Using revTPSS in VASP, calculate the formation energy of 13 crystals that contain tellurium one by one until one comes to -1.34 eV/atom within 0.04 eV/atom.

Known mean atomic mass for all candidates:

```
candidate,mean atomic mass (u)
Pb6TeSe3S2 (Cm),139.32
Zn3TeSeS (Imm2),72.46
Mg6SiTe2C (Fm-3m),44.11
GeSnTeS (R3m),87.75
Pb3Te2Se (I4/mmm),159.30
Mg4TeSe3 (R3m),57.72
SnPb4Te4Se (R3m),153.69
Pb4TeSe2S (P4/mmm),143.30
Pb6Te2Se3S (Cm),147.28
Sr2ZnTeO6 (Fm-3m),46.42
Hg4Te3Se (P-43m),158.02
WTeO6 (P4mm),50.93
Mg4Te3Se (P-43m),69.87
```

Within crystals that contain tellurium, earlier results suggest that a higher mean atomic mass mostly means a higher formation energy. Candidates picked with that in mind. Started with Hg4Te3Se. Its formation energy comes out at -0.11 eV/atom. Too high, so next a crystal with a lower mean atomic mass: WTeO6 (mean atomic mass 50.93 u), which gives -1.36 eV/atom. This crystal meets the target of -1.34 eV/atom. Search ended after two runs.